Selection by band gap on the k-point mesh among crystals of four elements

Calculations with PBE+U in VASP are used to identify, among 8 crystals of four elements, a crystal with a band gap on the k-point mesh of 3.2 eV, within 0.1 eV. Candidates are taken one at a time. Gaps under 0.1 eV are given as zero. The table below lists the formation energy of each candidate as obtained in earlier calculations.

| candidate | structure | formation energy (eV/atom) |
|---|---|---|
| LiMnCuF4 | Imma | -2.475 |
| NaV2FeO7 | P2/c | -2.174 |
| RbNiRe2O8 | P-3 | -1.981 |
| Cs2ZrFe3F12 | C2/m | -3.148 |
| K2La2V3O10 | I4/mmm | -2.905 |
| LiVPO5 | Aem2 | -2.641 |
| Rb2KNi3F9 | P4/mmm | -2.645 |
| NaCrAlO4 | P2_13 | -2.466 |

The choice was guided by a trend found in earlier results for crystals of four elements: where the formation energy is higher, the band gap on the k-point mesh is mostly smaller.

The first candidate is LiMnCuF4, with a calculated band gap on the k-point mesh of 1.3 eV. To raise the result, a candidate with a lower formation energy is selected: K2La2V3O10 (-2.905 eV/atom), giving 1.0 eV. For K2La2V3O10, the value departs from the target against the expected trend. This shows that other factors besides the formation energy play a part. The search continues. To raise the result, a candidate with a lower formation energy is selected: Cs2ZrFe3F12 (-3.148 eV/atom), giving 3.2 eV. This crystal is therefore the one sought.